Here we ask which of 14 crystals that contain chlorine comes within 0.300 Å³ of a volume per atom of 14.106 Å³. Calculations with PBEsol in VASP 6.6.1 are run for one candidate after another. The table below lists the mean atomic mass of each candidate, which is already known.

```
candidate              mean atomic mass (u)
Na2Zr3Cl8 (R3m)                        46.4
RbCl3 (I4/mmm)                         48.0
K2InAuCl6 (Fm-3m)                      60.3
CsClO3 (P2_1/m)                        43.3
Na3BrCl2 (P-6m2)                       36.6
La2NCl3 (Ibam)                         66.4
Ca2FeClO3 (P4/nmm)                     31.3
Cs2FeCl4 (I4/mmm)                      66.2
KH2Br2ClO (Pc)                         36.1
CsKCd2Cl6 (Fm-3m)                      61.0
Cs2LiYCl6 (Fm-3m)                      57.4
La6In8ICl (I4/m)                      119.6
LiCuCl2 (Pmn2_1)                       35.3
Cs2InAgCl4F2 (I4/mmm)                  66.8
```

Earlier results show that, for crystals that contain chlorine, the volume per atom is mostly larger where the mean atomic mass is higher. This is the rule we use to pick candidates.

1. The search opens with La2NCl3, whose calculated volume per atom is 23.616 Å³.
2. The value lies above the target, so we turn to Ca2FeClO3, whose mean atomic mass of 31.3 u is lower. It comes out at 13.909 Å³.

This is the crystal we were looking for.